The question is which strain along the line at right angles to a shortest lattice vector under uniaxial stress brings the band gap of InB2N3 (single layer) to 3.15 eV, within 0.01 eV. Calculations with PBE in Quantum ESPRESSO answer it. The available settings are 0, +0.75, +1.5 and +3 %. No others can be run.

Starting at 0 % yields 3.19 eV.

The first setting lay at the edge of the range. The resulting value was too high. The search could only continue in one direction. It continued with +0.75 %. The value there is 3.16 eV. This is within the tolerance. The search ends.